Using optB88-vdW in CP2K, I calculate the mean nearest-neighbour distance of 11 crystals that contain boron one by one until one comes to 2.1624 Å, within 0.0300 Å. Below is the mean atomic mass of all candidates, known before the search.

| candidate | structure | mean atomic mass (u) |
|---|---|---|
| WB | WC type | 97.3 |
| MgB2 | P6/mmm | 15.3 |
| AlB7As2N6 | Pm | 21.0 |
| B3Sb2P | Cmc2_1 | 51.2 |
| BP | P6_3/mmc | 20.9 |
| Al2InBP4 | P3m1 | 37.9 |
| Ga5BSb2N4 | P3m1 | 54.9 |
| BAs | zinc blende | 42.9 |
| AlB7N8 | Pmm2 | 13.4 |
| TiB | rock salt | 29.3 |
| B2PN | R3m | 16.7 |

Earlier results for crystals that contain boron show that those with a higher mean atomic mass mostly have a larger mean nearest-neighbour distance. I use this to choose the next candidate.

The first candidate is BP, and its mean nearest-neighbour distance comes out as 1.8549 Å.

This is too low, so I take a crystal with a higher mean atomic mass next: Ga5BSb2N4, whose mean atomic mass is 54.9 u. It gives 1.9986 Å.

A straight line through the last two results puts the target at a mean atomic mass of about 93.7 u. Of the candidates left, WB comes nearest (97.3 u), and it gives 2.2834 Å.

At this point I have to report that the search found nothing. From the rule I followed and the results collected, the mean atomic mass of the wanted crystal should lie between 54.9 u and 97.3 u. No candidate still on my list has a mean atomic mass in that range. For comparison, the closest result was WB's, 2.2834 Å.